**GaAlN2 (P-4m2): biaxial strain in the (001) plane required for a target band gap**

Aim: find the biaxial strain in the (001) plane at which GaAlN2 (P-4m2) has a band gap of 2.796 eV, within 0.005 eV. Calculations with PBE+D3(BJ) in PySCF. The crystal structures were relaxed beforehand with PBEsol. Runs can be set up at 0, +0.8, +1.6 and +2.4 %. Intermediate settings are not possible.

First run at 0 %: 2.892 eV. The starting setting was the end of the available range, and its value was too high. The search can move in one direction only. Next: +0.8 %, giving 2.861 eV. Straight-line estimate: +2.48 %. Next run at the nearest available setting, +2.4 %. Result 2.797 eV. The target was 2.796 eV, and this result is within tolerance. Done.